Our target is a distance to the site's neighbours of 2.2007 Å for BaZn2O3 (Immm), with a tolerance of 0.0060 Å. The setting we vary is the share of Zn replaced by In, and each run uses r2SCAN in the unnamed plane-wave code. Only the settings 0, 5.56, 10 and 25 % can be used for runs.

At 10 %, the first calculation gives 2.1565 Å. This is below the target, and one run does not show which way to go, so a second run is made at 5.56 %. It gives 2.1366 Å. The linear estimate from the last two runs is about 19.9 %, so the next run is at 25 %, the nearest available setting. It gives 2.2021 Å. Since this is close enough to 2.2007 Å, within the tolerance, no further runs are needed. The search took three runs in total.

For reference, all of the runs are collected here in the order they were carried out.

| share replaced (%) | mean distance to neighbours (Å) |
|---|---|
| 10 | 2.1565 |
| 5.56 | 2.1366 |
| 25 | 2.2021 |